At which biaxial strain in the (001) plane does the volume per atom of ReW3 (P2/m) come to 15.8 Å³, within 0.1 Å³? This was determined from PBEsol calculations in GPAW 26.7.0. Within this study, runs can be made at -1, 0, +1 and +2 % and at no other setting.

Starting from 0 %, we obtain 15.4 Å³.

At this stage the result was too low. It is known that stretching a crystal usually gives it more volume, so +2 % was chosen next, giving 15.8 Å³. This lies within the tolerance, and the search for 15.8 Å³ ended after two runs.